**MgSn5O6 (Cm): finding the pressure that gives a chosen lattice parameter a**

The target is a lattice parameter a of 9.77 Å for MgSn5O6 (Cm), to within 0.07 Å. Runs with r2SCAN+D3(BJ) in VASP at different values of the pressure are used to locate it. Only the settings 0, 5, 10 and 20 GPa were available for the runs.

The first run, at 10 GPa, gives 9.93 Å.

With the value too high, the choice of the next setting follows from the fact that pressure usually shortens the lattice parameters. Accordingly, 20 GPa is tried next, and it yields 9.57 Å.

The search ends without a setting inside the tolerance. The target of 9.77 Å falls between the results for 10 GPa and 20 GPa, which are adjacent among the available settings, yet both miss it. 10 GPa comes closest, with 9.93 Å. Interpolating linearly between the two gives an estimate of about 14.4 GPa.